At which biaxial strain in the (001) plane does the density of Co7Ni (Pmm2) come to 8.78 g/cm³, within 0.01 g/cm³? This is answered with calculations in LAMMPS 22 Jul 2025, using MEAM. The available settings are limited to -1.5, -0.75, 0, +0.75 and +1.5 %.

At 0 %, the first run gives 8.86 g/cm³. At this point the value is too high. The relevant fact is that stretching a crystal usually lowers its density. This points to +0.75 % as the next setting. The run gives 8.79 g/cm³. This is within the tolerance of the target. The search stops here.